**Finding the biaxial strain in the (100) plane that gives Si5Ge3 (Cm) a chosen volume per atom**

The aim here is to find the biaxial strain in the (100) plane that gives Si5Ge3 (Cm) a volume per atom of 23.572 Å³, within 0.080 Å³. All runs use PET-OMat-S, in UPET. Values can be obtained at -1.5, 0, +1.5 and +3 %, but not in between.

The first run, at 0 %, gives 22.524 Å³. So far the value is too low. It is known that stretching a crystal usually gives it more volume. The search therefore moves to +3 %, which gives 23.528 Å³. This meets the target of 23.572 Å³ within the tolerance. The search is complete.